## Matching a required phonon-limited resistivity at 300 K within crystals that contain platinum

Which of 14 crystals that contain platinum has a phonon-limited resistivity at 300 K of 9.16 μΩ cm within 0.40 μΩ cm? Candidates are calculated one at a time with PBEsol in the unnamed code. Known Drude plasma energies of the candidates, from earlier calculations, are as follows.

```
candidate  structure  Drude plasma energy (eV)
Pt2B            Pnnm                      5.64
CuPt3           Cmmm                      7.43
PtRh2           Immm                      8.91
MgPt2W        P4/mmm                      5.97
PtRhIr2       I4/mmm                      8.66
ZnPt         WC type                      7.73
AgPt2         I4/mmm                      6.02
Pt3Rh         P4/mmm                      7.72
Ag3Pt         I4/mmm                      6.55
Pt2Si         I4/mmm                      7.23
Pt2SiGe         P4mm                      4.57
PtSn2       fluorite                      5.86
Al3Ni2Pt      P4/mmm                      6.59
PtRhRu2         P4mm                      8.16
```

Within crystals that contain platinum, earlier results link a higher Drude plasma energy to a lower phonon-limited resistivity at 300 K in most cases. The selection relies on this. Starting with Pt2B, the calculated phonon-limited resistivity at 300 K is 12.87 μΩ cm. Since the value exceeds the target, Al3Ni2Pt is chosen next for its higher Drude plasma energy of 6.59 eV. Result: 11.49 μΩ cm. By a linear estimate from the last two results, the target lies at a Drude plasma energy near 8.19 eV. PtRhRu2, at 8.16 eV, is the closest remaining candidate and gives 9.97 μΩ cm. The result is above the target, so the next candidate has a higher Drude plasma energy: PtRhIr2, at 8.66 eV. It gives 7.17 μΩ cm. After four runs, the search ends with no crystal found. On the evidence and the guiding rule, the required Drude plasma energy lies between 8.16 eV and 8.66 eV, and no remaining candidate has a Drude plasma energy in that range. The nearest value obtained was that of PtRhRu2, 9.97 μΩ cm.